The question was at which biaxial strain in the (001) plane the strain normal to the plane of Ti3Sn (Cu3Au type) reaches 2.3 %, to within 0.3 %. I've tried to answer it with r2SCAN calculations in the unnamed plane-wave code. The calculations can only be run at -1.6, -0.8, +0.8 and +1.6 %.

The first run, at -0.8 %, gave 1.2 %.

So far the value had come out too low. As a crystal that is stretched in a plane usually gets thinner across it, the sensible next step was -1.6 %, and that run gave 2.5 %.

That falls within the tolerance, so no further runs were needed.

Interpolating between the runs, exactly 2.3 % would be reached at about -1.477 %.